At which biaxial strain in the (111) plane does the density of Cu2O (Pn-3m) come to 6.144 g/cm³, within 0.007 g/cm³? Calculations with rigid-ion Morse, run in LAMMPS 22 Jul 2025, are used to answer this. Calculations are possible at -1.2, 0, +1.2 and +2.4 % and at no other setting.

First, 0 % is tried, giving 6.102 g/cm³.

The value so far is too low. Since stretching a crystal usually lowers its density, −1.2 % was run next. It gave 6.144 g/cm³.

The target is reached within the tolerance, and the search is stopped.